# Target Poisson's ratio for Cd2SeS (P-4m2) and the biaxial strain in the (001) plane that yields it

Target: a Poisson's ratio of 0.3752 for Cd2SeS (P-4m2), within 0.0009. The biaxial strain in the (001) plane is varied. Runs use PBEsol in Quantum ESPRESSO. Runs are available only at -2.4, -1.6, -0.8 and 0 %.

The first run is at -0.8 %. It gives 0.3729. The result is too low. One point does not give a direction. So the next run is at -2.4 %, giving 0.3818. The results at -2.4 % and -0.8 % bracket the target. The next run is at -1.6 %, which lies between. Result: 0.3773. The search ends without a match. -1.6 % and -0.8 % are neighbours, and 0.3752 falls between their results. Neither is close enough. Closest: -1.6 % at 0.3773. Linear interpolation puts the target near -1.22 %.